### Selecting one of the crystals of space group P4/mmm by its maximum zone-centre phonon frequency without LO shift

Among 12 crystals of space group P4/mmm, one is sought whose maximum zone-centre phonon frequency without LO shift lies within 20.0 cm⁻¹ of 135.7 cm⁻¹. Each candidate is calculated in turn with PET-OMat-S in UPET.

The mean nearest-neighbour distance of each candidate is known from earlier calculations and is listed below.

| candidate | mean nearest-neighbour distance (Å) |
|---|---|
| Co2Cu2N | 2.04 |
| Al3Ni2Rh | 2.52 |
| AuPd2Sn | 2.88 |
| Ti2CuRh | 2.67 |
| Ta3NbC4 | 2.22 |
| Cs2MgPbBr6 | 3.01 |
| Zn4As2S | 2.56 |
| HfNbNi2 | 2.69 |
| NiAg2PtRu4 | 2.64 |
| HgSnTeS | 2.83 |
| HgPd | 2.89 |
| Na4Cd2CS2 | 2.64 |

Earlier results for crystals of space group P4/mmm show that those with a larger mean nearest-neighbour distance mostly have a lower maximum zone-centre phonon frequency without LO shift. This guides the choice of candidates. Candidate 1: Ti2CuRh. Result: 276.1 cm⁻¹. Since the value lies above the target, HgPd is chosen for its larger mean nearest-neighbour distance of 2.89 Å. Its result is 148.2 cm⁻¹. This crystal is therefore the one sought, and no further candidates are examined.